The aim of this part was to find the biaxial strain in the (010) plane at which the strain normal to the plane of Ge2TeSe (Cm) reached 1.186 %, within 0.100 %. To answer this, calculations were run with SevenNet-l3i5 in SevenNet 0.13.0. The only settings at which runs could be carried out were -2, -1, +1 and +2 %.

The search began at +1 %, with a result of -0.552 %. At this point the value was too low. From physics, a crystal that is stretched in a plane usually gets thinner across it. Following this, -2 % was run next and gave 1.182 %. The result was within the tolerance, and the search ended here after two runs.